Using VASP 6.6.1 with PBE+D3(BJ), I searched for the biaxial strain in the (001) plane at which the mean nearest-neighbour distance of PtBi2 (I4/mmm) comes to 2.9761 Å, within 0.0007 Å. The runs are limited to the following settings: -1, 0, +1 and +2 %.

The first calculation, at 0 %, gives 2.9709 Å. Stretching a crystal usually moves its atoms apart. Given that the value is too low, +2 % is the sensible next setting, and it gives 2.9807 Å. The last two runs, joined by a straight line, hit the target at roughly +1.1 %. +1 % is the nearest setting I can use, and it gives 2.9761 Å. Close enough to the target of 2.9761 Å. Done after three runs.